**Screening crystals of space group P6_3mc that contain nitrogen for a target band gap**

Which of 10 crystals of space group P6_3mc that contain nitrogen reaches a band gap of 2.5 eV, within 0.1 eV? To answer this, I computed the band gap of one candidate at a time with PBEsol in Quantum ESPRESSO 7.5.

The following table lists the mean atomic mass, already known for every candidate.

| candidate | mean atomic mass (u) |
|---|---|
| Al3BN4 | 18 |
| AlB2N3 | 15 |
| Ga5C3N | 44 |
| In5C3N | 69 |
| Ga2InN3 | 49 |
| In2BN3 | 47 |
| MoN | 55 |
| Ga3PN2 | 45 |
| Ga3AsN2 | 52 |
| CuCSN | 30 |

For crystals of space group P6_3mc that contain nitrogen, previous results indicate that the band gap is mostly smaller when the mean atomic mass is higher. This guided my selection. I began with In5C3N and found a band gap of 0.0 eV. This is too low, so I turned to a crystal with a lower mean atomic mass: Ga5C3N, whose mean atomic mass is 44 u. It gave 0.3 eV. The result lies below the target, which calls for a lower mean atomic mass. I took Al3BN4, at 18 u, and its calculation gave 3.4 eV. A linear estimate from the last two results places the target near a mean atomic mass of 26 u. The nearest remaining candidate is CuCSN, with 30 u, which gave 1.9 eV. The search did not yield a crystal with the target value of 2.5 eV. From the trend in my results and the rule I followed, the mean atomic mass of such a crystal should lie between 18 u and 30 u, but no candidate that I have not yet computed falls there. The closest was CuCSN, with 1.9 eV.